The density of crystals of space group R3m that contain carbon and the search for a set value

Among 11 crystals of space group R3m that contain carbon, we look for a density of 12.3 g/cm³. A deviation of up to 0.3 g/cm³ is accepted. Candidates are calculated one by one with optB88-vdW, using SIESTA 5.4.2.

Each candidate has a known mean atomic mass, as follows:

```
candidate   mean atomic mass (u)
TaC                        96.48
Si4Ge2SnC3                 41.23
TiSiC2                     24.99
WC                         97.93
Si4Ge2PbC3                 50.08
SiPbC2                     64.83
SiSnC2                     42.70
NbC                        52.46
GeSiC2                     31.18
TaSi4Ge2C3                 47.46
Si2Ge3C3                   38.76
```

For crystals of space group R3m that contain carbon, a higher mean atomic mass mostly means a higher density. We use this to choose the next candidate.

The search begins with NbC, which gives 6.6 g/cm³. Below the target. Next candidate: TaC, with a higher mean atomic mass of 96.48 u. Result: 12.2 g/cm³. That matches the target. The search stops here.